Question: which pressure brings the mean nearest-neighbour distance of LaSe (rock salt) to 3.01 Å, within 0.01 Å? We use PET-OMat-S calculations in UPET to find out. Only the settings 0, 1.5, 3 and 6 GPa can be used for the runs.

The first run is at 0 GPa. It gives 3.05 Å. So far the result is too high. We use a known fact here: pressure usually brings the atoms closer together. This points to 3 GPa, which gives 3.01 Å. That meets the target of 3.01 Å. No more runs are needed.